Calculations with MACE-MPA-0 in MACE 0.3.16 are carried out on 13 crystals that contain niobium, one at a time, to find one with a maximum zone-centre phonon frequency without LO shift of 743.74 cm⁻¹, within 20.00 cm⁻¹.

For all candidates, the mean atomic mass is available in advance. The values are as follows.

```
candidate           mean atomic mass (u)
YNbO4 (P2_1)                          41
NbAlPb2O6 (Pmm2)                      63
Ba2NbPbO6 (Amm2)                      67
HfTi2NbSi4 (Pmmm)                     60
TaNb2CoRu8 (Cm)                      103
Ti2NbCo8Cu (Pmm2)                     60
BaNaNbSnO6 (F-43m)                    47
NbW2Mo3 (C2/m)                       125
ScNbO4 (I4_1/a)                       34
ZrNbVN3 (Imm2)                        46
YNbO4 (P-42_1m)                       41
NbSi4C5 (P3m1)                        27
NbVWSi6 (Fmm2)                        55
```

The selection of candidates is guided by earlier results for crystals that contain niobium, in which a higher mean atomic mass mostly goes with a lower maximum zone-centre phonon frequency without LO shift.

For NbAlPb2O6, the first crystal considered, the calculation gives 651.02 cm⁻¹.

Being below the target, this result points to a crystal with a lower mean atomic mass. NbVWSi6, whose mean atomic mass is 55 u, gives 401.01 cm⁻¹.

The outcome for NbVWSi6 runs against the rule of thumb, as it moves away from the target. The mean atomic mass is therefore not a complete guide, and further candidates are considered. As the result is too low, a candidate with a lower mean atomic mass is taken next. For NbSi4C5 (27 u), the calculation gives 822.78 cm⁻¹.

The straight line through the two latest results reaches the target at a mean atomic mass near 32 u. ScNbO4, whose mean atomic mass of 34 u is the closest among those left, gives 757.63 cm⁻¹.

This is the crystal that was sought, and the search concludes here.